# The band gap of crystals that contain arsenic and a search for a target value

Which of 12 crystals that contain arsenic has a band gap of 1.11 eV, within 0.07 eV? Calculations in GPAW with MS2 answer this, one candidate after another. For each candidate, earlier calculations provide the mean nearest-neighbour distance. The table collects these values.

```
candidate	structure	mean nearest-neighbour distance (Å)
Al3As2P	I-4m2	2.4213
YAs	rock salt	2.9010
AlAs	zinc blende	2.4618
NaLi2As	Heusler	2.7595
In3AsP2	P3m1	2.5664
GaInAsP	Pmm2	2.4636
Ga6SbAs5	P3m1	2.4803
Al2SbAs	P3m1	2.5210
GaIn2As2P	Imm2	2.5221
Ga3As2P	P3m1	2.4186
AlGaIn2As2P2	Fmm2	2.4547
Al2SbAs	P-4m2	2.5350
```

For crystals that contain arsenic, earlier results link mean nearest-neighbour distance and band gap. When the mean nearest-neighbour distance is larger, the band gap is mostly smaller. This guides the search.

1. The first candidate is AlAs. Its band gap comes out at 1.80 eV.
2. The value lies above the target. So the next candidate should have a larger mean nearest-neighbour distance. We take Al2SbAs (P-4m2), whose mean nearest-neighbour distance is 2.5350 Å. The result is 1.13 eV.

The result lies within the tolerance. So this is the crystal sought.